At which number of layers does the minimum direct gap of CaCl2 (R-3m) come to 5.811 eV, within 0.020 eV? Calculations with rev-vdW-DF2 in Quantum ESPRESSO answer this. No values are stored for settings other than 1, 2, 3 and 5 layers.

Starting at 3 layers gives a value of 5.644 eV.

At this point the value is too low. To find out which way to go, a run at 5 layers is added, and it gives 5.527 eV.

Since the result moved in the wrong direction, 2 layers, on the other side, is tried next and gives 5.801 eV.

With the target of 5.811 eV met within the tolerance, the search ends.